Goal: find the biaxial strain in the (001) plane that gives SiO2 (rutile) a strain normal to the plane of 0.907 %, to within 0.100 %. Method: MACE-MPA-0 in MACE 0.3.16. Only -2, -1, +1 and +2 % can be used as settings.

We start at -2 %. The result is 1.210 %.

We try -1 % next, because the value is too high and a crystal that is stretched in a plane usually gets thinner across it. The run gives 0.583 %. We stop here with no setting found. The results for -2 % and -1 % lie on either side of 0.907 %, and no setting lies between them. Both miss the tolerance. The closest result is 1.210 %, from -2 %. The target would be reached at about -1.5 % on a straight line.